This section searches for the biaxial strain in the (0001) plane at which Zn2Cd4Se5S (P3m1) has a density of 5.204 g/cm³, within 0.005 g/cm³. The runs use MACE-MPA-0 in MACE. No values are stored for settings other than -1.5, -1, -0.5 and 0 %.

The first run, at 0 %, gives 5.101 g/cm³. The value so far is too low. Since stretching a crystal usually lowers its density, the next run uses -0.5 %, which gives 5.135 g/cm³.

A linear estimate from the previous two runs gives about -1.51 %. Next comes -1.5 %, the nearest available setting, with 5.204 g/cm³. That result is close enough to 5.204 g/cm³, and the search stops after three runs.